### On the biaxial strain in the (001) plane required for a given mean nearest-neighbour distance of ScH2 (fluorite)

For ScH2 (fluorite), the biaxial strain in the (001) plane is sought at which the mean nearest-neighbour distance equals 2.0707 Å within a tolerance of 0.0010 Å. The calculations are done with PET-OMAD-S in UPET. Runs are possible at 0, +1, +2 and +3 %, and at no intermediate or other setting.

Starting at 0 %, the calculation gives 2.0458 Å. With the value too low, the choice of the next setting follows from physics: stretching a crystal usually moves its atoms apart. The run at +2 % gives 2.0622 Å. The straight line through the two most recent results meets the target at roughly +3.0 %. At +3 %, the nearest setting available, the result is 2.0709 Å. This meets the target: at +3 %, the result is 2.0709 Å, after three runs in total.